Finding the biaxial strain in the (0001) plane that gives Ti2AlC (P6_3/mmc) a target in-plane stress

At which biaxial strain in the (0001) plane does the in-plane stress of Ti2AlC (P6_3/mmc) come to 5.409 GPa, within 0.600 GPa? To answer this, PBEsol calculations are run in VASP 6.6.1 at several settings. Runs are available only at the following settings: -2, -1, +1 and +2 %.

The search starts at −2 %, where the result is −7.612 GPa. The next setting follows from the fact that more stretching needs more tensile stress. Since the value so far is too low, the run is made at −1 %, and the result is −3.681 GPa. From the last two runs, a linear estimate puts the target at about +1.3 %. The run is made at +1 %, the nearest available setting, and gives 3.426 GPa. A linear estimate from the last two results places the target near +1.6 %. The next run is therefore at +2 %, the closest setting available, and it gives 6.599 GPa. The search ends without a setting inside the tolerance. Between +1 % and +2 %, two adjacent settings, the result passes through 5.409 GPa, yet neither run is close enough. The nearer one is +2 %, giving 6.599 GPa, and a linear estimate puts the target at roughly +1.6 %.